## Tuning the volume per atom of AlB7N8 (Cm) through the pressure

We look for the pressure that brings the volume per atom of AlB7N8 (Cm) to 9.6 Å³, with a tolerance of 0.1 Å³. The calculations use PBE+D3(BJ) as implemented in VASP 6.6.1. We can run calculations at 0, 1, 2 and 4 GPa, and at no other settings.

The search begins at 2 GPa, with a result of 8.9 Å³. It is well established that pressure lowers the volume per atom. With the current value too low, the sensible next choice is 1 GPa, and it yields 9.2 Å³. A straight line through the last two runs reaches the target at about -0.3 GPa. The nearest available setting is 0 GPa, which gives 9.5 Å³. This meets the tolerance, and the search ends here, having taken three runs in total.